The question addressed here is at which biaxial strain in the (001) plane the band gap of GeSnO4 (Cmmm) comes to 0.488 eV within 0.020 eV. Calculations with PBE in ABINIT provide the answer. Runs can be carried out at -2, -1, 0, +1 and +2 %, and at no other setting.

A first calculation at +1 % yields 0.552 eV.

As the value exceeds the target and the direction of change is not yet known, a further run at -1 % is made. It yields 0.724 eV.

A straight line through the last two runs reaches the target at about +1.7 %. The nearest available setting is +2 %, which gives 0.488 eV.

This is within the tolerance, and the search ends after three runs.